## Tuning the density of LiGe2BiO6 (P4/mmm) by pressure

The question is: what pressure brings the density of LiGe2BiO6 (P4/mmm) to 7.068 g/cm³, to within 0.020 g/cm³? The calculations use PET-OMat-S in UPET 0.3.1. For this question, the set of allowed settings is fixed: 0, 3, 6, 9 and 12 GPa.

Run 1 is at 0 GPa and gives 6.957 g/cm³. The next run uses 6 GPa and gives 7.188 g/cm³. This choice follows from two facts: the value so far is too low, and pressure raises the density.

The linear estimate from the last two runs is about 2.9 GPa. At 3 GPa, the nearest available setting, the result is 7.076 g/cm³. This lies within the tolerance around the target, and the search is complete after three runs.